Effect of biaxial strain in the (0001) plane on the mean nearest-neighbour distance of GaBPN (P3m1)

The biaxial strain in the (0001) plane at which GaBPN (P3m1) attains a mean nearest-neighbour distance of 1.794 Å, within 0.001 Å, is sought through calculations with TPSS in VASP 6.6.1. The runs are restricted to 0, +1.2, +2.4 and +3.6 %.

The first run, at 0 %, gives 1.785 Å.

With the current value too low, the search moves to +1.2 %, because stretching a crystal usually moves its atoms apart. This setting gives 1.794 Å.

This is within the tolerance of the target, and the search ends.